A crystal with a longitudinal speed of sound of 4.5 km/s, within 0.2 km/s, was sought among 13 crystals of space group Cmm2. The longitudinal speed of sound was calculated for one candidate after another with PBEsol in VASP 6.6.1.

Listed below is the volume per atom of each candidate, taken from earlier calculations.

| candidate | volume per atom (Å³) |
|---|---|
| TaWMo2Si8 | 13.584 |
| ZnIn2Se2S2 | 24.968 |
| SiGePb2O8 | 11.159 |
| Zn3PbSe2S2 | 23.158 |
| SiGeSn2O8 | 10.335 |
| TaAu3Te2Se2 | 28.342 |
| TaNbW2O8 | 11.407 |
| Al3GaSb2As2 | 25.899 |
| HfSiSn2O8 | 11.078 |
| Li3TaTe2Se2 | 32.080 |
| Zn3SnSe2S2 | 22.586 |
| TaAg3Te2Se2 | 29.798 |
| Ba2TeS5 | 24.680 |

For crystals of space group Cmm2, a larger volume per atom has been found in earlier results to go mostly with a lower longitudinal speed of sound. The choice was guided by this.

A value of 2.5 km/s was obtained for TaAg3Te2Se2, the first candidate.

Too low, so the search moved to a smaller volume per atom, choosing Zn3PbSe2S2 at 23.158 Å³. It gave 3.5 km/s.

Too low a result was obtained, and the next candidate, Zn3SnSe2S2, was picked for its smaller volume per atom of 22.586 Å³. Its result is 3.9 km/s.

To bring the result up, TaWMo2Si8 was taken next, as its volume per atom of 13.584 Å³ is smaller. It gave 7.4 km/s.

No crystal meeting the criteria was identified in four runs. A volume per atom in the range 13.584 Å³ to 22.586 Å³ is indicated by the results and by the rule used for the search, but no candidate that has not yet been tried lies in that range. The best result, 3.9 km/s, was obtained for Zn3SnSe2S2.